Which of these 13 crystals that contain lutetium reaches a maximum zone-centre phonon frequency without LO shift of 965.4 cm⁻¹, within 20.0 cm⁻¹? Candidates are calculated singly with PET-MAD-S 1.6 in UPET 0.3.1. Start from mean nearest-neighbour distance, known for each candidate from earlier calculations.

```
candidate          mean nearest-neighbour distance (Å)
LaLuF6 (P2/m)                                   2.2651
LuSc2AlN4 (I-4m2)                               2.1542
LuTe (rock salt)                                3.0051
LuPdGe (P6_3mc)                                 2.6647
LuCuPF (R3m)                                    2.2691
Na3LuF6 (P2_1/c)                                2.1610
LuAgAs4O12 (P-1)                                1.7370
RbLuF4 (R-3m)                                   2.2840
LuMgCuAs2 (P3m1)                                2.5803
LuInCu2 (Heusler)                               2.8106
Lu4Cu4Se7S (Imm2)                               2.4507
Lu3AlC (Pm-3m)                                  2.5408
LuYAuOs (F-43m)                                 2.9895
```

Earlier results for crystals that contain lutetium show mean nearest-neighbour distance and maximum zone-centre phonon frequency without LO shift mostly moving in opposite directions: a larger mean nearest-neighbour distance, a lower maximum zone-centre phonon frequency without LO shift. The next candidate is chosen accordingly.

1. The first candidate is LuSc2AlN4, with a maximum zone-centre phonon frequency without LO shift of 641.4 cm⁻¹.
2. The result is below the target, so we move to a smaller mean nearest-neighbour distance and take LuAgAs4O12, at 1.7370 Å. Result: 956.0 cm⁻¹.

The search ends here: this crystal is the one sought, after two runs.